Which strain along [11-20] under uniaxial stress gives V3S4 (P6_3/m) a volume per atom of 16.660 Å³, within 0.010 Å³? Each run is a PBE calculation in VASP. Calculations can be done at -0.8, 0, +0.8 and +1.6 % only.

Starting at 0 %, the result is 16.587 Å³.
Current value: too low. It is known that stretching a crystal usually gives it more volume. This points to +1.6 % as the next setting, and it gives 16.723 Å³.
From a linear estimate, the target lies at about +0.86 %. Running the nearest setting, +0.8 %: 16.655 Å³.
That lies close enough to the target of 16.660 Å³, and the search stops here after three runs.

The table gives every run in the order it was carried out.

| strain (%) | volume per atom (Å³) |
|---|---|
| 0 | 16.587 |
| 1.6 | 16.723 |
| 0.8 | 16.655 |